**Screening crystals of space group R3m that contain phosphorus by their band gap**

We are looking for a crystal among 8 crystals of space group R3m that contain phosphorus whose band gap is 0.531 eV to within 0.040 eV. The band gap is calculated for one candidate after another, using PBE+D4 in CP2K. The structures themselves come from an earlier relaxation with PBEsol, not from the method used for the properties.

We do not need to calculate the mean atomic mass, because it is already known for all candidates, and the table lists it.

| candidate | mean atomic mass (u) |
|---|---|
| Ga2PN | 46 |
| GaIn6P7 | 70 |
| AlIn3P4 | 62 |
| GaInSbP | 84 |
| In2SbP | 96 |
| AlGa3As3P | 61 |
| Al2Ga3P5 | 42 |
| GaIn3P4 | 67 |

For crystals of space group R3m that contain phosphorus, earlier results show that the mean atomic mass and the band gap mostly move in opposite directions, so that a higher mean atomic mass goes with a smaller band gap. We used this trend to pick the next candidate. The calculation for AlIn3P4, the first candidate, gives 1.059 eV. This is too high, so we next take a crystal with a higher mean atomic mass: GaInSbP, whose mean atomic mass is 84 u. It gives 0.000 eV. The last two results define a straight line, which meets the target at a mean atomic mass of about 73 u. Of the remaining candidates, GaIn6P7 with 70 u is nearest to this, and it gives 0.505 eV. This crystal is therefore the one we set out to find, with 0.531 eV as the target, and no further candidates needed checking.